Runs with LDA in SIESTA 5.4.2 are used to locate the strain along [111] under uniaxial stress at which the transverse strain of Si3N4 (I-43d) equals -0.17 %, within 0.03 %. Only the following settings are open for runs: -2, -1, +1 and +2 %.

The first calculation, at -1 %, yields 0.17 %.

The value is too high. A crystal that is stretched in one direction usually shrinks across it, so the search moves to +1 %, which gives -0.17 %. The target was -0.17 %, and this result is within tolerance. Done.